At what pressure is the lattice parameter a of LiYZn6P5 (I4mm) equal to 3.7893 Å, within 0.0010 Å? We settle this with PBE+D3(BJ) calculations in VASP. In this set of calculations, runs are possible at 0, 0.5, 1 and 1.5 GPa and nowhere in between.

At 0 GPa, the first result is 3.8060 Å.

The current value is too high. From physics, pressure usually shortens the lattice parameters, so the search moves on to 1 GPa. The result is 3.7888 Å.

This lands close enough to 3.7893 Å, and we stop.